Screening crystals of space group R3m for a target volume per atom

Question: which of 11 crystals of space group R3m has a volume per atom of 27.1 Å³, within 0.6 Å³? The volume per atom is calculated with PBE+D3(BJ) in VASP, one candidate at a time.

Already known for all candidates is the mean atomic mass:

| candidate | mean atomic mass (u) |
|---|---|
| InBi3Se3S3 | 107 |
| ScBiTe2S | 108 |
| LiInNCl | 43 |
| LiAlNCl | 21 |
| LiGaNCl | 32 |
| InSb3Te6 | 125 |
| ScSbSe3 | 81 |
| AlSbTeSe2 | 87 |
| GeBiSbSe4 | 103 |
| NbBiC2 | 81 |
| AgBiAsCl | 107 |

Earlier results for crystals of space group R3m show that a higher mean atomic mass mostly goes with a larger volume per atom, which guides the choice.

The first candidate, AgBiAsCl, gives 24.4 Å³. Since the result falls short of the target, the next candidate is chosen with a higher mean atomic mass. This is InSb3Te6, with a mean atomic mass of 125 u, and its calculation yields 31.1 Å³. From the last two results, a straight line points to a mean atomic mass near 114 u. ScBiTe2S is nearest among those left, with 108 u, and gives 27.5 Å³. This crystal fits the target, so the search stops here.